**A crystal among crystals that contain manganese with the target density**

Here is how I searched 9 crystals that contain manganese for a density of 5.1 g/cm³, to within 0.2 g/cm³. Each candidate was calculated separately with PBE in the unnamed code. The mean atomic mass is already known for every candidate, and I list it below.

| candidate | mean atomic mass (u) |
|---|---|
| Mn2AlO4 (I4_1/amd) | 28.69 |
| LaMnBiAs (I4/mmm) | 119.44 |
| Ba2TiMnO6 (P4/mmm) | 47.35 |
| Mn2As (P-62m) | 61.60 |
| MnNiO3 (R-3) | 32.33 |
| MnNi2Sn (Heusler) | 72.76 |
| Ti2MnBe (Heusler) | 39.92 |
| Ti2MnIr (P4/mmm) | 85.72 |
| MnZnPd4 (P2_1/m) | 91.00 |

The choice was guided by earlier results on crystals that contain manganese: those with a higher mean atomic mass mostly also have a higher density.

1. The first crystal I calculated was Mn2AlO4, which gave 4.5 g/cm³.
2. Too low. Next I took Ti2MnBe, whose mean atomic mass is higher (39.92 u), and got 5.1 g/cm³.

So this is the crystal I was looking for, and I stopped after two runs.